To find a crystal with a mean nearest-neighbour distance of 2.5094 Å (within 0.0100 Å) among 11 crystals of space group Pmma, I ran EAM calculations in LAMMPS, one candidate after another.

The mean atomic mass of every candidate is already known and is listed below.

| candidate | mean atomic mass (u) |
|---|---|
| TiPt | 121.5 |
| FeCoNi2 | 58.0 |
| Fe4Co2NiPd | 63.3 |
| WMo3 | 117.9 |
| FeNi2Au | 92.6 |
| FeNi2Pt | 92.1 |
| Fe2CoNi | 57.3 |
| AlAg | 67.4 |
| TiAu | 122.4 |
| TaMo3 | 117.2 |
| AgAu | 152.4 |

Past results for crystals of space group Pmma show the mean atomic mass and mean nearest-neighbour distance rising together for the most part, with a higher mean atomic mass generally meaning a larger mean nearest-neighbour distance. That shaped the order of the search. I started with TiAu, which came out at 2.9321 Å. With the result too high, I turned to Fe2CoNi, which has a lower mean atomic mass (57.3 u), and obtained 2.5084 Å. So this is the crystal in question, and the search ended after two runs.